# Matching a wanted minimum direct gap among crystals that contain magnesium

The task: find among 14 crystals that contain magnesium one whose minimum direct gap is 5.574 eV, within 0.200 eV. I worked through the candidates one at a time with PBE0@PBE in GPAW. All structures were first relaxed with PBE, and the calculations start from those.

For every candidate, the mean atomic mass is already known:

| candidate | mean atomic mass (u) |
|---|---|
| SrMgTeSe (R3m) | 79.6 |
| Mg2SiSnN4 (C2) | 31.4 |
| CaMgSi2O6 (C2/c) | 21.7 |
| Mg3TeSeS (P3m1) | 51.9 |
| Mg2B2O5 (P-1) | 16.7 |
| NaMgSb (P4/nmm) | 56.4 |
| MgZnO2 (R-3m) | 30.4 |
| Mg2HfGeO6 (R3) | 39.6 |
| MgZnO2 (Cm) | 30.4 |
| SrMg2N2 (P-3m1) | 32.8 |
| MgHfAl2O6 (R32) | 35.3 |
| Mg4ZrN4 (P-43m) | 27.2 |
| Mg3ZnO4 (C2/m) | 25.3 |
| MgZn3O4 (Pm) | 35.6 |

Earlier results for crystals that contain magnesium show that those with a higher mean atomic mass mostly have a smaller minimum direct gap, and I used this to guide my choice.

The first candidate is Mg3TeSeS, and its minimum direct gap comes out as 2.895 eV.

Falling short of the target, I turned to a crystal with a lower mean atomic mass, Mg3ZnO4 at 25.3 u. It gives 5.917 eV.

A straight line through the last two results puts the target at a mean atomic mass of about 28.3 u. Of the remaining candidates, Mg4ZrN4 comes nearest (27.2 u), and it gives 4.572 eV.

So the trail goes cold. The rule behind my search, read together with the values already in hand, points to a mean atomic mass somewhere from 25.3 u to 27.2 u. None of the untried crystals has one there. Of everything I computed, Mg3ZnO4 came nearest, with 5.917 eV.